## Tuning the density of InCuO2 (R-3m) by biaxial strain in the (0001) plane

The aim is to find the biaxial strain in the (0001) plane at which the density of InCuO2 (R-3m) reaches 5.83 g/cm³, within 0.02 g/cm³. Calculations with revPBE in SIESTA 5.4.2 answer this. Calculations could be carried out at -2, -1, 0, +1 and +2 % and at no other settings.

Run one is at 0 %, with a result of 5.90 g/cm³. The result so far is too high. It is known that stretching a crystal usually lowers its density. The next run therefore uses +1 %. It gives 5.82 g/cm³. The result falls within the tolerance. In total, the search took two runs.